Among 9 crystals of three elements, we search for one with an effective hole mass of 1.965 mₑ within 0.070 mₑ. Candidates are computed one by one using r2SCAN in VASP. All structures had previously been relaxed at the PBEsol level. Previously calculated values of the band gap for all candidates are collected in the table that follows.

| candidate | structure | band gap (eV) |
|---|---|---|
| Ti2GeO6 | C222 | 4.244 |
| NaSrSb | P-62m | 1.415 |
| Li5PO | F-43m | 1.278 |
| Ga3AlN4 | R3m | 2.607 |
| Sc3BN4 | Pm | 0.963 |
| Pb2SeS | P3m1 | 1.442 |
| AlIn4Sb5 | R3m | 0.410 |
| Mg4GeBr4 | P-43m | 1.137 |
| SnSiO4 | Pnc2 | 3.172 |

For crystals of three elements, earlier results show that a larger band gap mostly goes with a larger effective hole mass. This trend guides the choice of the next candidate. Starting with Sc3BN4 yields 1.102 mₑ. Next is Ga3AlN4, whose band gap of 2.607 eV is larger. Its result is 0.488 mₑ. Against expectation, Ga3AlN4 moves the result away from the target, so more than band gap is at work. The search proceeds. A larger band gap is needed, and Ti2GeO6 (4.244 eV) is calculated next, returning 2.342 mₑ. A smaller band gap is needed, and SnSiO4 (3.172 eV) is calculated next, returning 1.924 mₑ. Matching the target of 1.965 mₑ, this crystal is the one sought, found after four runs.